Searching crystals that contain gallium for a given band gap

The task is to pick, from 11 crystals that contain gallium, a crystal whose band gap is 5.63 eV, within 0.20 eV. The band gap is computed with HSE06 in VASP 6.6.1, one candidate after another. The atomic positions and cell shapes were taken from a prior PBEsol relaxation. Each candidate's mean atomic mass is known beforehand and shown below.

```
candidate,mean atomic mass (u)
YSc2Ga3N6 (P3m1),39.34
AlGaF6 (R-3),26.34
Al2GaAs3 (Imm2),58.08
Ga3InAs4 (Cc),77.96
AlGaIn2As2P2 (Fmm2),67.27
InGaZnO4 (R3m),44.85
Y7GaN8 (P-6m2),50.26
Cr2GaCuSe6 (R3),71.11
NbGaC2 (P6_3mc),46.66
Ga2InSbP2 (I-4m2),73.00
ScGaO3 (R32),32.54
```

To choose the next candidate, it helps that for crystals that contain gallium a higher mean atomic mass has mostly gone with a smaller band gap in earlier results. Starting with Y7GaN8, the calculated band gap is 2.07 eV. This is too low. Going to a lower mean atomic mass leads to AlGaF6, at 26.34 u, which gives 8.72 eV. From a straight line through the two most recent results, the target should sit at a mean atomic mass of about 37.45 u. The best match left is YSc2Ga3N6 at 39.34 u, giving 1.80 eV. Drawing a straight line through the last two points, the target corresponds to a mean atomic mass near 32.14 u. The nearest remaining crystal is ScGaO3 (32.54 u), which gives 5.69 eV. So this is the one, and the search ends after four runs.